Screening crystals that contain hydrogen by band gap

Using r2SCAN+D3(BJ) in VASP 6.6.1, candidates among 10 crystals that contain hydrogen are calculated one by one until one has a band gap within 0.100 eV of 2.199 eV.

From earlier calculations, the candidates have the formation energies shown in the table.

```
candidate         formation energy (eV/atom)
MnH4Cl2O2 (C2/m)                      -1.294
LiH3CS3 (Pna2_1)                      -0.305
H8C13S (P2/c)                         -0.020
H2Se6C7 (P-1)                          0.454
TeH8C13 (P2/c)                         0.043
H8SeC13 (P2/c)                         0.012
H7C14N2F (P-1)                        -0.043
P3H5O10 (P-1)                         -1.776
Te2H3C4NO (P-1)                       -0.004
PH2SeC8F3 (P-1)                       -0.293
```

Guide for the choice: in earlier results for crystals that contain hydrogen, the band gap is mostly smaller where the formation energy is higher.

1. Starting with H8C13S, the result is 2.605 eV.
2. Above the target: a higher formation energy is needed, and TeH8C13, at 0.043 eV/atom, gives 2.256 eV.

Since this result meets the target within the tolerance, this crystal is the answer.